Target: a band gap of 2.674 eV (tolerance 0.100 eV) among 8 sheets that contain iodine. I run PBEsol in VASP 6.6.1 on one candidate after another. From earlier calculations I already have the mean nearest-neighbour distance of each candidate:

```
candidate,mean nearest-neighbour distance (Å)
ZrTe2I2,2.8428
La2CIBrN,2.2791
GeSnPI,2.6246
NbAlAs2I2,2.5941
Mg4I5Br3,2.7732
PbICl,2.9899
La2C2IBr,2.3127
RbI,3.6020
```

I go by a trend from earlier results for sheets that contain iodine: the ones with a larger mean nearest-neighbour distance mostly also have a larger band gap.

Run 1 is RbI, giving 4.000 eV.

Too high, so next a crystal with a smaller mean nearest-neighbour distance: ZrTe2I2, at 2.8428 Å. It gives 0.988 eV.

Too low. I switch to a larger mean nearest-neighbour distance, choosing PbICl at 2.9899 Å: 2.662 eV.

This crystal meets the target of 2.674 eV, and the search is over.